# Tuning the volume per atom of CdS (wurtzite) by biaxial strain in the (0001) plane

At which biaxial strain in the (0001) plane does the volume per atom of CdS (wurtzite) reach 26.20 Å³, within 0.05 Å³? Calculations with r2SCAN in VASP 6.6.1 answer this. Calculations can be done at 0, +1.5, +3 and +4.5 % and at no other setting.

Starting at 0 %, the result is 25.47 Å³. It is known that stretching a crystal usually gives it more volume. With the current value too low, the search continues at +1.5 %, which yields 25.86 Å³.

By a linear estimate from the last two runs, the target lies at about +2.8 %. The next run is at +3 %, the nearest available setting, and gives 26.22 Å³. This is within the tolerance, and the search ends.